The question is at which biaxial strain in the (0001) plane the effective hole mass of MoSeS (P-6m2) reaches 0.77 mₑ, within 0.01 mₑ. I answered it with LDA calculations in CP2K 2026.2. The structures themselves come from an earlier relaxation with PBE+D3(BJ), not with the method used here. Runs are limited to -0.75, 0, +0.75 and +1.5 %, and no other settings are available.

First run: 0 %, giving 0.83 mₑ. The value is above the target, but a single run doesn't show the direction. A second run at +1.5 % gives 0.73 mₑ. A straight-line fit to the last two runs points to about +0.90 %. The nearest setting is +0.75 %, with a result of 0.77 mₑ. That sits within the tolerance of the target, so no further runs are needed. Total: three runs.